**A search over biaxial strain in the (001) plane for a given density in CdMoTeO6 (P-42_1m)**

We want to find the biaxial strain in the (001) plane at which CdMoTeO6 (P-42_1m) has a density of 5.487 g/cm³, within 0.020 g/cm³. The runs are done with PET-OMat-S+D3(BJ), using UPET. The calculations are limited to a fixed set of settings, namely -1.2, 0, +1.2 and +2.4 %, and no values in between are available.

We begin at 0 % and obtain 5.606 g/cm³. The value so far is too high. Since stretching a crystal usually lowers its density, the next setting should lie on the side this indicates, and so we take +1.2 %, which gives 5.518 g/cm³. The step helped but fell short, so we push on to +2.4 %, which yields 5.432 g/cm³. No available setting meets the tolerance. The target of 5.487 g/cm³ lies between the results for the neighbouring settings +1.2 % and +2.4 %, yet both miss it by too much. The nearest is +1.2 %, with 5.518 g/cm³, and linear interpolation places the target at roughly +1.6 %.

For reference, all of these runs are collected here in the order they were carried out.

\begin{tabular}{lr}
\hline
strain (\%) & density (g/cm³) \\
\hline
0 & 5.606 \\
1.2 & 5.518 \\
2.4 & 5.432 \\
\hline
\end{tabular}